Search over 11 crystals that contain nickel. Target density: 5.1 g/cm³ within 0.2 g/cm³. Each candidate is a separate PBEsol calculation in VASP.

Candidates and their known mean atomic mass:

```
candidate   structure  mean atomic mass (u)
CoNi3Si3Ge       Imm2                  49.0
ZrNi2GeN4          Cm                  42.2
LiNi2Ge       Heusler                  49.2
NiAgSe2S2        P2/m                  64.8
Ti2NiPtSn2        R3m                  97.8
NiGe            P2_13                  65.7
CoNi2Pt3       P4/mmm                 126.9
BaNiAgP2        I-4m2                  73.2
Sc3Al4Ni        Im-3m                  37.7
Ni2AsP           C2/m                  55.8
VNiCu            Imm2                  57.7
```

Earlier results for crystals that contain nickel show a trend. Those with a higher mean atomic mass mostly have a higher density. This guides the choice of the next candidate.

1. Candidate 1 is CoNi2Pt3. The calculated density is 16.4 g/cm³.
2. Too high. So the next pick has a lower mean atomic mass. ZrNi2GeN4, with 42.2 u, gives 4.6 g/cm³.
3. Drawing a straight line through the last two results gives a mean atomic mass of about 45.8 u. CoNi3Si3Ge, at 49.0 u, is the nearest candidate left. Its result is 7.0 g/cm³.

No crystal found. Expected mean atomic mass: between 42.2 u and 49.0 u, going by the results and the rule used to guide the search. No candidate left to try lies in that interval. Best result was ZrNi2GeN4, with 4.6 g/cm³.